Search for a target volume per atom among crystals that contain rhodium

Calculations with PBEsol in Quantum ESPRESSO, carried out for one candidate at a time, are used to find which of 12 crystals that contain rhodium has a volume per atom of 14.198 Å³ within 0.200 Å³. For each candidate, the mean atomic mass is available in advance:

```
candidate     structure  mean atomic mass (u)
Co4Rh              R-3m                  67.7
HfRhGe            P-62m                 118.0
Al7Co4CuRh2        Amm2                  49.6
Rh3Ir        Cu3Au type                 125.2
FeNiPdRh           Pmmm                  81.0
Rh3Ru5            Im-3m                 101.8
Rh3Pb2Se2          R-3m                 125.9
RhIrWMo            Pmmm                 143.7
TiRh2W           P4/mmm                 109.4
NbRhO4           I4_1md                  43.3
NbRhIr2          P4/mmm                 145.1
RhIr3        Cu3Au type                 169.9
```

Among crystals that contain rhodium, a higher mean atomic mass has in earlier results mostly gone together with a larger volume per atom, and the selection follows this relation. FeNiPdRh is taken first and gives 12.708 Å³. Since the result is too low, TiRh2W is chosen next for its higher mean atomic mass (109.4 u). Its calculation yields 14.435 Å³. The last two results, taken on a straight line, point to a mean atomic mass of about 105.5 u. The closest remaining crystal, Rh3Ru5 with 101.8 u, gives 13.816 Å³. The search ended without a match. The results so far and the rule that guided the search place the wanted crystal at a mean atomic mass between 101.8 u and 109.4 u, but none of the untried candidates lies in that range. The closest result was that of TiRh2W, at 14.435 Å³.